Using VASP at the PBEsol+D3(BJ)+U level, we search for the biaxial strain in the (001) plane at which the mean nearest-neighbour distance of Zn2TeS (P-4m2) equals 2.373 Å within 0.002 Å. Calculations could be carried out only at -1.5, 0, +1.5 and +3 %.

A first calculation is made at 0 %, giving 2.385 Å.

The current value is too high. As stretching a crystal usually moves its atoms apart, the appropriate next setting is −1.5 %, for which the calculation returned 2.374 Å.

This falls within the tolerance, and the search is accordingly concluded.